We look among 10 crystals of two elements for one with a maximum atomic spin moment of 3.10 μB, within 0.10 μB. The maximum atomic spin moment is calculated for one candidate at a time, with PBEsol in GPAW 26.7.0. The structures come from an earlier relaxation with PBE. The table lists the density of states near the Fermi level of each candidate, taken from earlier calculations.

\begin{tabular}{lr}
\hline
candidate & DOS within 0.2 eV of the Fermi level (states/eV per atom) \\
\hline
Co2Ag (CdI2 type) & 0.68 \\
CoCu (NiAs type) & 1.03 \\
Mg7V (Fm-3m) & 0.76 \\
FeRh (CsCl type) & 1.02 \\
Fe5Ni (P-3m1) & 1.12 \\
ScCo2 (cubic Laves) & 1.21 \\
MnSb (NiAs type) & 0.62 \\
AlCo (R-3m) & 0.93 \\
TiCu (Pmma) & 1.28 \\
Fe4Pd (R-3m) & 0.92 \\
\hline
\end{tabular}

Among crystals of two elements, those with a higher density of states near the Fermi level mostly have a smaller maximum atomic spin moment, according to earlier results. The search uses this trend.

The search begins with TiCu, which gives 0.00 μB. Below the target, the search moves to a lower density of states near the Fermi level and takes MnSb (0.62 states/eV per atom). This gives 3.13 μB. This is the crystal sought. In total, two runs were made.